# Dependence of the work function of RuSi (CsCl type) on thickness of a film with (110) faces

For RuSi (CsCl type), the thickness of a film with (110) faces is adjusted until the calculated work function lies within 0.01 eV of 4.75 eV. All runs use PW91 in SIESTA. Before the calculations reported here, each structure was relaxed using PBE. Calculations are available only at the following settings: 4.2, 6.2, 8.3 and 10.4 Å.

The first run, at 10.4 Å, gives 4.79 eV. An extreme setting was used first and gave a value above the target. The search is thus confined to the settings on the opposite side, of which 8.3 Å is taken next. It yields 4.77 eV. The last step moved in the right direction but not far enough, so the next run is at 4.2 Å, further on. It gives 4.65 eV. With the target enclosed between the values at 4.2 Å and 8.3 Å, the next setting is 6.2 Å, which lies between them. It yields 4.74 eV. With this result the target of 4.75 eV is reached within the tolerance, and the search stops.

A complete record of the runs, in the order carried out, is given below.

| thickness (Å) | work function (eV) |
|---|---|
| 10.4 | 4.79 |
| 8.3 | 4.77 |
| 4.2 | 4.65 |
| 6.2 | 4.74 |